### Finding the strain along [0001] under uniaxial stress that gives TlGeI3 (R3m) a wanted band gap

We want the band gap of TlGeI3 (R3m) to come to 1.09 eV, within 0.01 eV, by changing the strain along [0001] under uniaxial stress. Calculations with r2SCAN in VASP show when it does. Only the settings -0.8, 0, +0.8 and +1.6 % are available for runs.

At +0.8 %, the first result is 1.14 eV. Too high. To learn which way to move, we run a second time at +1.6 % and get 1.19 eV. From the last two runs, a linear estimate puts the target at about 0.00 %. At 0 %, the nearest available setting, the result is 1.10 eV. The result is within the tolerance, so no more runs are needed. The search took three runs.